Goal: find the strain along [001] under uniaxial stress at which Ir (fcc) has a mean nearest-neighbour distance of 2.7090 Å within 0.0010 Å, using PBEsol calculations in the unnamed plane-wave code. Sampling is restricted to 0, +1.2, +2.4 and +3.6 %, with nothing in between.

Starting at +1.2 % yields 2.6997 Å. One point cannot show which way raises the value, so a second run is made at 0 %: 2.7084 Å. The target of 2.7090 Å is met within the tolerance, and the search is complete after two runs.